This search looks for the biaxial strain in the (0001) plane at which B2PN (R3m) has a density of 3.112 g/cm³, within 0.007 g/cm³. Each run uses SevenNet-0 in SevenNet. Runs are available only at 0, +1, +2 and +3 %.

Starting at 0 %, the calculation gives 3.165 g/cm³. So far the result is too high. Because stretching a crystal usually lowers its density, the search moved to +2 %. That run gave 3.066 g/cm³.

A straight line through the last two results meets the target near +1.1 %. The run at +1 % gives 3.115 g/cm³. No further runs are needed. The tolerance is met.

All runs are listed below in the order they were made.

```
strain (%)  density (g/cm³)
0                     3.165
2                     3.066
1                     3.115
```